The question here is which of 11 crystals that contain niobium has a formation energy of -1.362 eV/atom, within 0.080 eV/atom. We calculate the formation energy for one candidate at a time, using PBE in SIESTA. Each candidate's mean atomic mass is already available and is shown in the table.

| candidate | mean atomic mass (u) |
|---|---|
| Ti2Ta2NbSi5 (R3m) | 69.10 |
| Zr2TiNbN4 (Cmmm) | 47.41 |
| NbP (I4_1md) | 61.94 |
| TiNbW2O8 (Cmm2) | 53.04 |
| HfNbGe2O8 (C222) | 45.39 |
| TaNbSe5 (Pmm2) | 95.53 |
| La2TaNbN4 (P-6m2) | 75.96 |
| NbZn2 (cubic Laves) | 74.56 |
| Ti2TaNbRu4 (P4/mmm) | 96.73 |
| HfTa2Nb3N6 (Cm) | 75.26 |
| Nb4AsP3 (Cc) | 67.43 |

Earlier results suggest a useful rule for crystals that contain niobium: those with a higher mean atomic mass mostly have a higher formation energy. The search followed this rule. The first candidate is Ti2TaNbRu4, and its formation energy comes out as -0.530 eV/atom. Since the value is too high, the next choice is La2TaNbN4, with a lower mean atomic mass of 75.96 u. Its result is -1.409 eV/atom. With -1.409 eV/atom, La2TaNbN4 is within tolerance, so it is the answer. In total we needed two runs.